# The Fermi velocity of Ti2CN (R-3m) as a function of biaxial strain in the (0001) plane

For Ti2CN (R-3m) I wanted the biaxial strain in the (0001) plane at which the Fermi velocity reaches 5.955 ×10⁵ m/s, within 0.009 ×10⁵ m/s. I searched for it with LDA calculations in VASP. The settings are limited to 0, +0.75, +1.5 and +2.25 %, so any run has to use one of them.

I started at 0 %, which gave 6.137 ×10⁵ m/s. The first run, made at the limit of the available settings, produced a value that was too high. All remaining candidates therefore lay on one side of it, and of these I took +1.5 %, which gave 6.014 ×10⁵ m/s. A straight line through the last two runs reaches the target at about +2.22 %. The nearest setting available is +2.25 %, and it gave 5.952 ×10⁵ m/s. Since this lies within the tolerance, no further runs were needed. The search took three runs in total.